# Target mean nearest-neighbour distance search in crystals of space group P-6m2

Which of 14 crystals of space group P-6m2 has a mean nearest-neighbour distance of 2.85 Å, within 0.05 Å? The mean nearest-neighbour distance is calculated with SevenNet-l3i5 in SevenNet, one candidate at a time.

Each candidate's mean atomic mass is known in advance and listed below.

| candidate | mean atomic mass (u) |
|---|---|
| Ba2TlPCl2 | 96.8 |
| TiMoGe2 | 72.3 |
| TaVCo6 | 73.2 |
| Cu7Au | 80.2 |
| ZnCr4SnC2 | 52.0 |
| Al2Co3Rh3 | 67.4 |
| TaCu2BrN2 | 69.3 |
| Ni2BiSb | 112.0 |
| TiCrN2 | 32.0 |
| ZrTi2 | 62.3 |
| Al2TlCuO4 | 48.2 |
| AlIn3 | 92.9 |
| InAgAu2 | 154.2 |
| Ta2AsP | 116.9 |

Guiding the choice is a trend from earlier results for crystals of space group P-6m2: those with a higher mean atomic mass mostly have a larger mean nearest-neighbour distance.

A first calculation, for Ni2BiSb, returns 2.60 Å.

With the value too low, Ta2AsP is tried next for its higher mean atomic mass of 116.9 u. Result: 2.58 Å.

Against expectation, Ta2AsP lands further from the target. Clearly mean atomic mass alone does not decide, and the search continues. With the value too low, InAgAu2 is tried next for its higher mean atomic mass of 154.2 u. Result: 2.88 Å.

That matches the target of 2.85 Å, so this is the crystal the search was looking for. Total: three runs.